The question is at which thickness of a hydrogen-capped film with (110) faces the band gap of SiC (zinc blende) reaches 2.207 eV, within 0.040 eV. Calculations with r2SCAN in VASP provide the answer. Before the calculations, the structures were relaxed with PBEsol. Calculations are available only at 6.2, 9.2, 12.3 and 15.4 Å, so the search is confined to these settings.

At 15.4 Å, the initial run yields 2.050 eV. With the first run placed at one end of the range of settings and its result too low, the remaining candidates all lay on one side, and the following run, at 12.3 Å, gave 2.188 eV. This is close enough to the target of 2.207 eV, and the search ended after two runs.